# Strain along [0001] under uniaxial stress as a control parameter for the mean nearest-neighbour distance of CdTe (wurtzite)

The target is a mean nearest-neighbour distance of 2.8644 Å for CdTe (wurtzite), within 0.0004 Å. The corresponding strain along [0001] under uniaxial stress is located by a sequence of PBE calculations in VASP. Runs can be performed at -1.5, -1, -0.5 and 0 % and at no other settings.

The search begins at 0 %, where the value is 2.8656 Å. The current value is too high. It is known that stretching a crystal usually moves its atoms apart. The search therefore moves to -0.5 %, which yields 2.8645 Å. With this result inside the tolerance, the search ends.